Which of 14 crystals of four elements has a minimum direct gap of 2.8 eV, within 0.1 eV? The minimum direct gap is calculated with r2SCAN in the unnamed plane-wave code, one candidate at a time. The table below lists the candidates together with their mean nearest-neighbour distance, as obtained in earlier calculations.

```
candidate,mean nearest-neighbour distance (Å)
Al2In2SbAs3 (Pm),2.526
Sr2Ca2Sb2O (Imm2),2.779
AgAuRe2O8 (I-4),1.864
LuYIn2O6 (Imm2),2.127
ScAl2Cu3O6 (C2/m),1.879
Li2NbVO6 (R-3),1.905
InCd2AgSe4 (I-42m),2.624
LiMoBiO6 (Imma),2.001
Mg2Pb2TeSe3 (P3m1),2.742
ScInC3N6 (R3c),1.399
Ti2GaNi2P (R3m),2.369
LiTi2BiO6 (R3),1.931
LiZr2BiO6 (P4/mmm),2.210
Na4Zn4AsP3 (P-43m),2.644
```

Previous results for crystals of four elements reveal that the mean nearest-neighbour distance and the minimum direct gap tend to move in opposite directions, those with a larger mean nearest-neighbour distance mostly having a smaller minimum direct gap. This helps to narrow the search.

Beginning with LiTi2BiO6, the minimum direct gap is found to be 3.2 eV.

The last result lies above the target, which points to a crystal with a larger mean nearest-neighbour distance. LuYIn2O6, at 2.127 Å, produces 2.8 eV.

This crystal fulfils the requirement, and no further candidates need to be examined.